At what pressure does the change in volume per atom of Pd (fcc) come to -1.810 %, within a tolerance of 0.100 %? Calculations with PBEsol in Quantum ESPRESSO are used to find out. For this question the available runs cover 2, 4, 6 and 8 GPa only.

The first run, at 2 GPa, gives -0.946 %. Too high at the extreme setting, so the next run moves inward. At 6 GPa the result is -2.682 %. A straight line through the last two runs reaches the target at about 4.0 GPa. The nearest available setting is 4 GPa, which gives -1.838 %. The target of -1.810 % is met at 4 GPa, where the value is -1.838 %, after three runs in total.

For reference, every run mentioned so far appears below, in the sequence in which it was performed.

```
pressure (GPa)  change in volume (%)
2                             -0.946
6                             -2.682
4                             -1.838
```